### Value of biaxial strain in the (0001) plane giving a required volume per atom for CaAl2Si2 (P-3m1)

The volume per atom of CaAl2Si2 (P-3m1) is to reach 22.0 Å³, within 0.1 Å³, by choice of the biaxial strain in the (0001) plane. Runs use PBE in VASP 6.6.1. Calculations can be run at 0, +1, +2 and +3 % only.

First run at +1 %: 21.5 Å³. So far the result is too low, and because stretching a crystal usually gives it more volume, the search moves to +2 %: 21.8 Å³.

A linear estimate through the last two results gives about +2.7 %. Nearest available is +3 %: 22.1 Å³. The result is within the tolerance, and the search stops.